**Finding the biaxial strain in the (001) plane that gives Li3TaTe4O12 (P1) the wanted effective electron mass**

At which biaxial strain in the (001) plane does the effective electron mass of Li3TaTe4O12 (P1) reach 1.306 mₑ, within 0.010 mₑ? We answered this with calculations using PBE in VASP 6.6.1. Calculations are available only at -2.25, -1.5, -0.75 and 0 %, so the answer is limited to these settings.

At 0 %, the starting point, the result is 1.528 mₑ. With the first run at an extreme setting giving too high a value, there was only one way to go, and -1.5 % was run next, giving 1.374 mₑ.

The last two runs, joined by a straight line, suggest roughly -2.16 %, and the nearest setting we could use, -2.25 %, yields 1.313 mₑ. The result falls within the tolerance, so no further runs are needed. In total the search took three runs.